Matching a wanted lattice thermal conductivity at 300 K within crystals that contain antimony

I looked for a crystal among 12 crystals that contain antimony whose lattice thermal conductivity at 300 K is 12.60 W/(m K) to within 1.00 W/(m K), computing one at a time with PBEsol in VASP. The transverse speed of sound of every candidate is already known from previous calculations:

```
candidate      structure  transverse speed of sound (km/s)
ScPtSb      half-Heusler                              2.49
Li2CuSb            F-43m                              2.67
CuSbS2              P3m1                              2.43
Al3GaSb4           I-42m                              2.54
InAlSb2              R3m                              2.21
Ga2SbAs           Pmn2_1                              2.54
In4SbP3            P-43m                              2.32
Al2GaSb2P             Cm                              2.83
AlGa2Sb2As          Imm2                              2.59
AlIn4Sb5             R3m                              2.00
TaFeSb      half-Heusler                              2.86
Ca3Sb2             P-3m1                              2.10
```

Earlier results for crystals that contain antimony show that a higher transverse speed of sound mostly goes with a higher lattice thermal conductivity at 300 K, which guides the choice here.

First up: Al3GaSb4, giving 31.49 W/(m K). Since the value is too high, the next candidate is AlIn4Sb5, whose transverse speed of sound is lower (2.00 km/s). Result: 9.25 W/(m K). A straight line through the last two results puts the target at a transverse speed of sound of about 2.08 km/s. Closest among those left is Ca3Sb2 (2.10 km/s), which gives 2.21 W/(m K). That went against the rule of thumb: Ca3Sb2 is further from the target, so more than the transverse speed of sound matters. As the value fell short of the target, CuSbS2, whose transverse speed of sound is higher at 2.43 km/s, was calculated next and gave 2.49 W/(m K). Fell short. Next, ScPtSb, whose transverse speed of sound is higher at 2.49 km/s, gives 13.29 W/(m K). That is the one, so no further candidates need to be checked.